# Selecting one of the crystals of three elements by its mean nearest-neighbour distance

Which of 13 crystals of three elements has a mean nearest-neighbour distance of 2.4419 Å, within 0.0300 Å? To answer this, we calculate the mean nearest-neighbour distance of one candidate after another with PET-OMAD-S in UPET 0.3.1.

We have at our disposal the mean atomic mass of each candidate, listed in the table below.

| candidate | structure | mean atomic mass (u) |
|---|---|---|
| Cd4SeS3 | P3m1 | 78.1 |
| Ga2TeSe2 | I4_1md | 85.0 |
| Sc3GaN4 | C2/m | 32.6 |
| ZrHfSi2 | Pmmn | 81.5 |
| MgZn4O5 | R3m | 36.6 |
| CdAg2Au | Heusler | 131.3 |
| Na4HCl3 | Pm-3m | 24.9 |
| ScVSi2 | Pmn2_1 | 38.0 |
| Li2HCl | P4/mbm | 12.6 |
| ZrSnS4 | I-4 | 56.4 |
| NbSi7C8 | P3m1 | 24.1 |
| SrMoO3 | cubic perovskite | 46.3 |
| GaInS3 | C2/m | 56.1 |

For crystals of three elements, earlier results indicate that the mean nearest-neighbour distance is mostly larger where the mean atomic mass is higher. The choice of candidate is guided accordingly.

The search starts at CdAg2Au, whose calculated mean nearest-neighbour distance is 2.8264 Å. Since the value is too high, the next candidate should have a lower mean atomic mass. We choose Ga2TeSe2 (85.0 u), which gives 2.4517 Å. This crystal is therefore the one sought, and the search ends here.